# Finding the biaxial strain in the (001) plane that gives Co4RuSi10 (I4/mmm) its wanted volume per atom

The aim is to find the biaxial strain in the (001) plane at which Co4RuSi10 (I4/mmm) attains a volume per atom of 13.442 Å³, to within 0.020 Å³. Calculations with PET-OMat-S in UPET 0.3.1 provide the answer. Only the settings -2, -1, 0, +1 and +2 % enter the calculations, so the answer must come from among them.

At 0 %, the first calculation yields 13.317 Å³. The value so far is too low. Since stretching a crystal usually gives it more volume, the search moves to +1 %, which gives 13.432 Å³. This meets the target of 13.442 Å³ within the tolerance, so no further runs are needed.